## Search among films that contain tungsten for a set work function

Search among 10 films that contain tungsten for a work function of 4.96 eV, tolerance 0.04 eV. Method: r2SCAN+SOC in the unnamed plane-wave code, one candidate per run. From earlier calculations, the mean nearest-neighbour distance of every candidate is known. It is listed below.

| candidate | crystal structure | film | mean nearest-neighbour distance (Å) |
|---|---|---|---|
| WGe2(101) | I4/mmm | 15.3 Å | 2.6509 |
| Ti2ReWSi2(10-10) | – | 8 Å, W at the surface | 2.4900 |
| Zr2WSi2(100) | P4/mbm | 13.3 Å | 2.5732 |
| Nb2W(001) | I4/mmm | 9.7 Å | 2.7468 |
| Ta8W(100) | I4/mmm | 19.6 Å | 2.7791 |
| WB3(10-10) | R-3m | 6.0 Å | 1.8028 |
| Ta3WMo2(101) | P4/mmm | 9.1 Å | 2.6904 |
| NbW(010) | Cmmm | 6.8 Å | 2.7493 |
| W3Mo(010) | Cmmm | 6.7 Å | 2.6811 |
| Ta4W(100) | I4/m | 10.9 Å | 2.7355 |

For films that contain tungsten, earlier results show a trend: those with a larger mean nearest-neighbour distance mostly have a smaller work function. The search uses this. First candidate: NbW(010). Its work function is 4.74 eV. Below target. Next candidate: WGe2(101), whose mean nearest-neighbour distance is smaller at 2.6509 Å. Result: 4.94 eV. This is the crystal in question, and the search is done.